**Cu2SiSeS2 (Imm2): adjusting thickness of a film with (010) faces to reach a given minimum direct gap**

At what thickness of a film with (010) faces does the minimum direct gap of Cu2SiSeS2 (Imm2) reach 0.372 eV, within 0.007 eV? We answer this with PBEsol calculations in Quantum ESPRESSO. The settings open to us are limited to 5.5, 11, 16.5 and 22 Å.

Starting at 16.5 Å, we obtain 0.389 eV. The value lies above the target, so a second point at 11 Å was calculated to fix the direction. It gives 0.430 eV. The result moved away from the target, so the next run is at 22 Å, in the opposite direction, giving 0.371 eV. That is within the tolerance of the target, so the search stops here.